## Screening crystals that contain germanium for a given band gap

The goal is a crystal with a band gap of 4.070 eV. A deviation of up to 0.200 eV is accepted. There are 10 crystals that contain germanium to choose from. We calculate them one by one with LAK in VASP. The crystal structures had been relaxed with PBEsol before these calculations.

The table below gives the known mean atomic mass of each candidate.

| candidate | structure | mean atomic mass (u) |
|---|---|---|
| Si3Ge2SnC2 | Cm | 46.5 |
| Ge2OF5 | C2/m | 32.0 |
| Ni3PdGe4 | Pm | 71.6 |
| Pd2SiGe | C222 | 78.4 |
| SiGe2SnO8 | Imm2 | 35.0 |
| Ni5Ru2Si2Ge2 | P3m1 | 63.4 |
| Ge3SnO8 | Immm | 38.7 |
| SiGePb2O8 | Cmm2 | 53.6 |
| ZrGeO4 | I4_1/a | 38.0 |
| WGeO5 | Amm2 | 48.1 |

Earlier results for crystals that contain germanium show that those with a higher mean atomic mass mostly have a smaller band gap. This guides the choice of candidate. For Ge3SnO8, the first candidate, the band gap is 2.235 eV. The result is too low. We turn to a lower mean atomic mass and choose Ge2OF5 (32.0 u). It yields 4.060 eV. This crystal meets the target of 4.070 eV. No more candidates need testing.